### Finding a crystal with a target maximum zone-centre phonon frequency without LO shift among crystals that contain tin

In this example we have 9 crystals that contain tin and want to find one whose maximum zone-centre phonon frequency without LO shift is 648.8 cm⁻¹, within 20.0 cm⁻¹. The maximum zone-centre phonon frequency without LO shift is calculated for one candidate at a time, using r2SCAN+rVV10 in the unnamed plane-wave code. We can draw on earlier calculations here, since they give the bulk modulus of every candidate. The table that follows summarizes them.

| candidate | bulk modulus (GPa) |
|---|---|
| MgSn3O4 (Cm) | 42.18 |
| ZnGe2SnO5 (P3m1) | 56.02 |
| SnO (Pmn2_1) | 20.60 |
| TiSnSeS3 (P3m1) | 37.23 |
| Sn3TeSeS (P3m1) | 38.64 |
| HfAl2SnO6 (P4/mmm) | 219.30 |
| SiSnS4 (P-4m2) | 32.46 |
| TiSnPb2O6 (P4mm) | 135.72 |
| NbSnS4 (P-3m1) | 41.18 |

To choose among the candidates, we rely on earlier results for crystals that contain tin. In those, a higher bulk modulus has mostly been accompanied by a higher maximum zone-centre phonon frequency without LO shift.

To get started, we calculate HfAl2SnO6 and obtain 859.5 cm⁻¹. Since the result is too high, the next candidate should have a lower bulk modulus. TiSnPb2O6, at 135.72 GPa, gives 772.3 cm⁻¹. The result is too high. Following our rule, we turn to ZnGe2SnO5, which has a lower bulk modulus of 56.02 GPa, and obtain 620.3 cm⁻¹. At this point the search has come to an end without a match. Judging from the results so far and the rule that guided the search, the crystal we are looking for should have a bulk modulus between 56.02 GPa and 135.72 GPa. However, none of the candidates we have not yet tried falls in that range, so there is nothing left to test. The closest result we obtained was that of ZnGe2SnO5, at 620.3 cm⁻¹, after three runs in total.